**Biaxial strain in the (0001) plane required for a target mean nearest-neighbour distance of LiO (P6_3/mmc)**

At which biaxial strain in the (0001) plane does the mean nearest-neighbour distance of LiO (P6_3/mmc) reach 1.7931 Å, within 0.0010 Å? Calculations with PBEsol in VASP answer this. The choice of setting is restricted to -1.5, -0.75, 0, +0.75 and +1.5 %.

At 0 %, the first result is 1.7871 Å. So far the value is too low, and stretching a crystal usually moves its atoms apart. This points to +0.75 %, which gives 1.7929 Å. The result is within the tolerance, so the search stops here, after two runs.